### Results of the band gap search over crystals of space group R3m

Among 13 crystals of space group R3m, I looked for one with a band gap of 1.69 eV, within 0.20 eV, calculating one at a time with LDA in GPAW 26.7.0. For the geometries, I used structures relaxed with PBEsol.

Here are the known values of the mean atomic mass for all the candidates.

```
candidate   mean atomic mass (u)
TiCrCo2Sb2                 76.87
Tl3AsSe3                  132.14
BaSrHf2O6                  67.79
Ca3AsPO8                   27.24
KBrO3                      33.40
LiCNO                      12.24
GaBP2                      35.62
KCNO                       20.28
KS3I                       52.44
NaCNO                      16.25
TiCdSb2                   100.95
CsS3Cl                     52.91
WMoC                       97.27
```

Among crystals of space group R3m, a higher mean atomic mass has mostly gone with a smaller band gap in earlier results. That steered which candidate I picked next.

Starting with Ca3AsPO8, I got a band gap of 4.37 eV. With the result too high, TiCrCo2Sb2 came next because of its higher mean atomic mass (76.87 u). It gave 0.00 eV. The last two results, joined by a straight line, point to a mean atomic mass of about 57.68 u. Among those left, CsS3Cl is closest with 52.91 u. Its result was 1.69 eV. Since this is within the tolerance, this crystal is the answer, found after three runs.